Out of 14 crystals of 5 elements, which has a formation energy of -2.115 eV/atom, within 0.100 eV/atom? I computed candidates one after another with PBEsol in VASP. Earlier calculations give the mean nearest-neighbour distance of each candidate:

| candidate | mean nearest-neighbour distance (Å) |
|---|---|
| ZrHfCo4Si2Ge2 (Amm2) | 2.354 |
| Ta3NbV2AsP5 (Cm) | 2.456 |
| BaMgWMoO8 (I-4) | 1.903 |
| Ta2Nb3WC3N3 (P31m) | 2.177 |
| Cs2GeSnBr3Cl3 (Pmmm) | 2.926 |
| AlGa2InAs2N2 (P3m1) | 2.150 |
| BaMnWSnO6 (F-43m) | 2.133 |
| Al4In6SbAs8P (P1) | 2.521 |
| ScAl3GaInN6 (Cm) | 1.930 |
| ZrTiSnPb3O9 (Cm) | 2.067 |
| Ni6IrRuSi6Ge2 (R3) | 2.386 |
| LaYSiGeO7 (P1) | 1.796 |
| LiBe2BO3F2 (R32) | 1.569 |
| SrHfTiSnO6 (Pmm2) | 2.035 |

For crystals of 5 elements, previous calculations show mean nearest-neighbour distance and formation energy mostly rising together: a larger mean nearest-neighbour distance, a higher formation energy. The choice follows from that.

First candidate BaMgWMoO8, result -2.423 eV/atom.

Fell short. Next, ZrTiSnPb3O9, whose mean nearest-neighbour distance is larger at 2.067 Å, gives -2.162 eV/atom.

So the answer is ZrTiSnPb3O9, with -2.162 eV/atom for a target of -2.115 eV/atom, found in two runs.